Goal: among 11 crystals of space group P4/mmm that contain ruthenium, one with a density of states near the Fermi level of 0.983 states/eV per atom, within 0.030 states/eV per atom. Candidates run one by one with r2SCAN in Quantum ESPRESSO 7.5. Geometries come from an earlier relaxation with PBE.

The candidates, with mean atomic mass as already known:

```json
[
  {"candidate": "Cu6PdRuN2", "mean atomic mass (u)": 62},
  {"candidate": "TiNb3Ru4", "mean atomic mass (u)": 91},
  {"candidate": "Mn6PdRuN2", "mean atomic mass (u)": 57},
  {"candidate": "NbAlRu2", "mean atomic mass (u)": 81},
  {"candidate": "IrRu", "mean atomic mass (u)": 147},
  {"candidate": "TaNb2Ru3", "mean atomic mass (u)": 112},
  {"candidate": "IrRuSi4", "mean atomic mass (u)": 68},
  {"candidate": "Sr2TiRuO6", "mean atomic mass (u)": 42},
  {"candidate": "ZrRu2Mo", "mean atomic mass (u)": 97},
  {"candidate": "ZrRu2W", "mean atomic mass (u)": 119},
  {"candidate": "TaRu", "mean atomic mass (u)": 141}
]
```

For crystals of space group P4/mmm that contain ruthenium, earlier results link a higher mean atomic mass mostly to a higher density of states near the Fermi level, which guides the next choice. The first candidate, IrRuSi4, gives 0.541 states/eV per atom. The result is too low, so ZrRu2W follows, its mean atomic mass higher at 119 u. Result 0.916 states/eV per atom. That is too low, so the next candidate has a higher mean atomic mass: TaRu, with 141 u. It gives 0.985 states/eV per atom. This crystal lies within tolerance of the target, and the search is complete.